Target: basal-plane phonon-limited resistivity at 300 K of 15.61 μΩ cm, tolerance 2.00 μΩ cm. Candidates: 13 crystals that contain molybdenum. Method: PBEsol. Program: the unnamed code. Calculations are made one candidate at a time.

The candidates and their Drude plasma energy, as obtained in earlier calculations:

\begin{tabular}{lr}
\hline
candidate & Drude plasma energy (eV) \\
\hline
Pt3Mo (I4/mmm) & 5.30 \\
WMoC (R3m) & 6.25 \\
Mo2SiP (P-6m2) & 4.30 \\
HfMoSi4 (P4/mmm) & 4.79 \\
Ti2GaMo (P4/mmm) & 4.23 \\
TaMo5 (P4/mmm) & 7.49 \\
WMoC (P3m1) & 6.76 \\
TaMoAsC (P3m1) & 3.00 \\
MoN (WC type) & 7.79 \\
NbMoSiC (P3m1) & 3.66 \\
HfMoPC (P3m1) & 3.20 \\
TaNb2Mo3 (P4/mmm) & 8.05 \\
TaNbMo (I4mm) & 7.24 \\
\hline
\end{tabular}

Earlier results for crystals that contain molybdenum show that those with a higher Drude plasma energy mostly have a lower basal-plane phonon-limited resistivity at 300 K. This guides the choice of candidates.

Run 1, TaMo5: 5.16 μΩ cm.

The value is too low. WMoC (P3m1), with its lower Drude plasma energy of 6.76 eV, is calculated next and yields 14.72 μΩ cm.

The result agrees with the target of 15.61 μΩ cm within the tolerance. This crystal is therefore the one sought, found after two runs.